**Locating a target ionisation energy among films that contain lithium**

This search covers 9 films that contain lithium, and the aim is an ionisation energy of 4.2 eV within 0.1 eV. Candidates are calculated one by one with PBE in VASP.

The table below lists the band gap for each candidate, taken from earlier calculations.

| candidate | crystal structure | film | band gap (eV) |
|---|---|---|---|
| BaLiBi(10-10) | P-62m | 21.8 Å | 0.43 |
| Li2HIO(001) | Pnma | 13.2 Å | 3.76 |
| LiSi2N3(110) | Cmc2_1 | 4.6 Å | 3.21 |
| LiPS3(110) | C2/m | 16.9 Å | 1.98 |
| Li2O(110) | antifluorite | 11.5 Å | 3.43 |
| LiCuH2(110) | I-42d | 7.5 Å | 1.62 |
| Li2CO3(001) | C2/c | 5.8 Å | 4.93 |
| LiZnP(110) | – | 14 Å, Li at the surface | 1.13 |
| KLi2PS4(100) | I-42m | 9.8 Å | 2.58 |

For films that contain lithium, earlier results point to a link: a larger band gap usually comes with a higher ionisation energy. The search uses this as a guide.

1. A first calculation, for Li2CO3(001), yields an ionisation energy of 6.0 eV.
2. Since the result is above the target, the next candidate has a smaller band gap. The choice is KLi2PS4(100) (2.58 eV), which gives 5.8 eV.
3. The value lies above the target, so the search turns to a smaller band gap and takes LiZnP(110), at 1.13 eV. This gives 4.1 eV.

With this result, the crystal sought has been found.